A crystal with the chosen longitudinal speed of sound among crystals that contain aluminium

Of 15 crystals that contain aluminium, I want the one whose longitudinal speed of sound is 4.63 km/s, within 0.20 km/s. Calculations with PET-OMat-S in UPET are done for one candidate at a time.

For all candidates the mean atomic mass is known in advance:

| candidate | structure | mean atomic mass (u) |
|---|---|---|
| Al4CuRh | P4/mmm | 45.73 |
| YMn2Al3 | P6/mmm | 46.62 |
| AlInFe4B4 | Cmmm | 40.84 |
| Al3GaB2As5P | Cm | 48.16 |
| Al4In4AsN7 | P3m1 | 46.26 |
| AlGa2As2P | P3m1 | 57.87 |
| Al2In4Sb3As3 | P3m1 | 91.94 |
| Al6Ag2As3PTe4 | Fmm2 | 71.49 |
| AlTe | rock salt | 77.29 |
| Sc2AlGaN4 | P-1 | 30.33 |
| Al2CoAg | Heusler | 55.19 |
| ScAlCdCu | F-43m | 61.97 |
| Al2NiCu | R3m | 44.05 |
| Al2In2SbAsP2 | Pmm2 | 67.78 |
| Al2GaN3 | I4/mmm | 27.62 |

Earlier results for crystals that contain aluminium show that those with a higher mean atomic mass mostly have a lower longitudinal speed of sound. This guides the choice of the next candidate.

Al6Ag2As3PTe4 is calculated first and gives 4.29 km/s. The result is below the target. I turn to a crystal with a lower mean atomic mass, ScAlCdCu (61.97 u), which gives 4.61 km/s. The search is complete after two runs, since this crystal is the one that was looked for.